**Reaching a target Fermi velocity in HfNbC2 (P4/mmm) by varying the biaxial strain in the (100) plane**

Which biaxial strain in the (100) plane gives HfNbC2 (P4/mmm) a Fermi velocity of 6.909 ×10⁵ m/s, within 0.010 ×10⁵ m/s? We find out by calculation with PBE in SIESTA 5.4.2. Only the settings -1.6, -0.8, 0, +0.8 and +1.6 % are open to us.

The first run, at 0 %, gives 7.014 ×10⁵ m/s. We are above the target. To learn the direction, a second run is needed. At -1.6 % it gives 7.100 ×10⁵ m/s. A linear estimate from the last two runs points to about +1.95 %. The closest setting we can use is +1.6 %. The result there is 6.811 ×10⁵ m/s. Fitting a straight line to the last two runs gives about +0.51 %. So the next run is at +0.8 %. It gives 6.907 ×10⁵ m/s. That result is close enough to the target of 6.909 ×10⁵ m/s. The search stops here.

Below, each run appears once, in the order in which it was made.

| strain (%) | mean Fermi velocity (×10⁵ m/s) |
|---|---|
| 0 | 7.014 |
| -1.6 | 7.100 |
| 1.6 | 6.811 |
| 0.8 | 6.907 |